## Selecting a crystal by band gap among crystals that contain hafnium

Task: among 14 crystals that contain hafnium, find one with a band gap of 0.49 eV (tolerance 0.04 eV). Method: r2SCAN+D3(BJ)-ATM, in the unnamed plane-wave code, one candidate per run. Structural relaxation was done separately, with PBE+D3(BJ).

The table gives the known mean atomic mass of each candidate.

| candidate | mean atomic mass (u) |
|---|---|
| Hf2Te3S3 (Pm) | 104.5 |
| ZrHfTe2Se2 (Cm) | 113.8 |
| HfVS4 (P2/m) | 59.6 |
| HfPt2S6 (C2/m) | 84.6 |
| HfTeSe (C2/m) | 128.4 |
| SrHfTe6 (Amm2) | 129.0 |
| Hf3Se5S (Cm) | 106.9 |
| HfSnS4 (P3m1) | 70.9 |
| Hf2Sn2Se7S (Cm) | 98.3 |
| HfPt2Se6 (C2/m) | 115.8 |
| ZrHf2Se6 (C2/m) | 102.4 |
| HfSnSe2S2 (Cm) | 86.5 |
| HfPt2Te6 (C2/m) | 148.2 |
| HfSnSe4 (P-3m1) | 102.2 |

Trend for crystals that contain hafnium from earlier results: higher mean atomic mass, mostly smaller band gap. The candidates are chosen accordingly.

Run 1, HfTeSe: 0.00 eV. Too low, so a crystal with a lower mean atomic mass is next: Hf2Te3S3, with mean atomic mass 104.5 u. It gives 0.00 eV. Below the target, so the choice moves to a lower mean atomic mass. HfPt2S6 (84.6 u) gives 0.99 eV. Estimate (straight line, last two results): mean atomic mass of 94.7 u. Remaining candidate closest to it: Hf2Sn2Se7S, 98.3 u. Result: 0.83 eV. Above the target, so the choice moves to a higher mean atomic mass. ZrHf2Se6 (102.4 u) gives 0.48 eV. The target is 0.49 eV, and this crystal meets it. Total: five runs.